Finding a target electron affinity in films that contain arsenic

We search 13 films that contain arsenic for one with an electron affinity of 4.76 eV, within 0.05 eV. Each candidate is calculated separately with r2SCAN+rVV10 in the unnamed code. We already have the mean nearest-neighbour distance of every candidate from earlier calculations. The table shows them.

```json
[
  {"candidate": "ZnSnAsP(010)", "crystal structure": "Cc", "film": "4.1 Å", "mean nearest-neighbour distance (Å)": 2.3841},
  {"candidate": "NiAsO4(110)", "crystal structure": "I4_1md", "film": "13.2 Å", "mean nearest-neighbour distance (Å)": 1.8028},
  {"candidate": "RbPb2AsBr2(11-20)", "crystal structure": "P-6m2", "film": "6.4 Å", "mean nearest-neighbour distance (Å)": 3.0280},
  {"candidate": "ZnInAsTe(11-20)", "crystal structure": "R3m", "film": "10.7 Å", "mean nearest-neighbour distance (Å)": 2.5179},
  {"candidate": "In6SbAs2P3(10-10)", "crystal structure": "P31m", "film": "12.8 Å", "mean nearest-neighbour distance (Å)": 2.5686},
  {"candidate": "BaMg2As2(11-20)", "crystal structure": "P-3m1", "film": "13.4 Å", "mean nearest-neighbour distance (Å)": 2.7713},
  {"candidate": "Al4As3P(10-10)", "crystal structure": "–", "film": "14 Å, P at the surface", "mean nearest-neighbour distance (Å)": 2.3906},
  {"candidate": "FeAsSe(010)", "crystal structure": "P2_1/c", "film": "11.6 Å", "mean nearest-neighbour distance (Å)": 2.2910},
  {"candidate": "Ga3As2P(100)", "crystal structure": "I-4m2", "film": "8.0 Å", "mean nearest-neighbour distance (Å)": 2.3810},
  {"candidate": "GaInAs2(11-20)", "crystal structure": "P3m1", "film": "10.4 Å", "mean nearest-neighbour distance (Å)": 2.4977},
  {"candidate": "AlAs(10-10)", "crystal structure": "–", "film": "14 Å, As at the surface", "mean nearest-neighbour distance (Å)": 2.4237},
  {"candidate": "Mn2As2O7(110)", "crystal structure": "C2/m", "film": "5.2 Å", "mean nearest-neighbour distance (Å)": 1.7533},
  {"candidate": "Co2As2O7(110)", "crystal structure": "C2/m", "film": "5.0 Å", "mean nearest-neighbour distance (Å)": 1.7432}
]
```

Among films that contain arsenic, mean nearest-neighbour distance and electron affinity mostly move in opposite directions: a larger mean nearest-neighbour distance tends to mean a smaller electron affinity. This guides our choice. The first candidate is In6SbAs2P3(10-10). Its electron affinity comes out as 3.99 eV. The value is below the target. We move to a smaller mean nearest-neighbour distance and try FeAsSe(010) (2.2910 Å), which gives 4.74 eV. That matches 4.76 eV. The search ends after two runs.